Dependence of the volume per atom of Cu2AsCl (P3m1) on the pressure

I looked for the pressure at which the volume per atom of Cu2AsCl (P3m1) reaches 16.21 Å³, within 0.04 Å³, by calculating it with PBEsol in GPAW 26.7.0. Only 0, 1.5, 3 and 4.5 GPa can be used as settings.

At 0 GPa, the first calculation yields 16.55 Å³. At this point the result was too high. It is known that pressure lowers the volume per atom, so the next run used 1.5 GPa and gave 16.23 Å³. This is within the tolerance of the target, so I stopped the search here.